Which of these 10 crystals of space group Pm that contain tellurium reaches a transverse speed of sound of 1.882 km/s (within 0.030 km/s)? We check one candidate after another with Stillinger-Weber calculations in LAMMPS.

From previous calculations, we already know the mean nearest-neighbour distance of every candidate. They are listed below.

```json
[
  {"candidate": "ZnHg3Te2Se2", "mean nearest-neighbour distance (Å)": 2.617},
  {"candidate": "Zn6Cd2TeSeS6", "mean nearest-neighbour distance (Å)": 2.401},
  {"candidate": "Zn2TeSe", "mean nearest-neighbour distance (Å)": 2.510},
  {"candidate": "Cd2Hg2Te3S", "mean nearest-neighbour distance (Å)": 2.669},
  {"candidate": "Zn4Te3Se", "mean nearest-neighbour distance (Å)": 2.552},
  {"candidate": "Zn7HgTe7Se", "mean nearest-neighbour distance (Å)": 2.610},
  {"candidate": "Cd6TeSe3S2", "mean nearest-neighbour distance (Å)": 2.583},
  {"candidate": "Cd5TeSe3S", "mean nearest-neighbour distance (Å)": 2.605},
  {"candidate": "Cd3HgTe3S", "mean nearest-neighbour distance (Å)": 2.670},
  {"candidate": "ZnCd2Te3", "mean nearest-neighbour distance (Å)": 2.710}
]
```

Among crystals of space group Pm that contain tellurium, a larger mean nearest-neighbour distance has mostly gone together with a lower transverse speed of sound in earlier results, which helps guide the choice here.

The first candidate is Cd5TeSe3S, and its transverse speed of sound comes out as 2.285 km/s.

The result is above the target, so we move to a larger mean nearest-neighbour distance and try ZnCd2Te3, at 2.710 Å. It gives 1.871 km/s.

The result falls inside the tolerance, so this crystal is the one we were after.